For HfTi3O8 (Cmmm), a volume per atom of 12.02 Å³ is wanted, within 0.04 Å³. The biaxial strain in the (010) plane that gives it is found from PBE calculations in VASP 6.6.1. Calculations can be carried out at 0, +1.5, +3 and +4.5 %, and at no other settings.

The first run is made at 0 %. It gives 11.18 Å³. +3 % is chosen next. The reason is that the current value is too low and stretching a crystal usually gives it more volume. The run at +3 % gives 11.75 Å³.

The last two runs are joined by a straight line. It meets the target at about +4.4 %. At +4.5 %, the nearest setting, 12.04 Å³ is found. This lies within the tolerance of the target. The search is finished after three runs.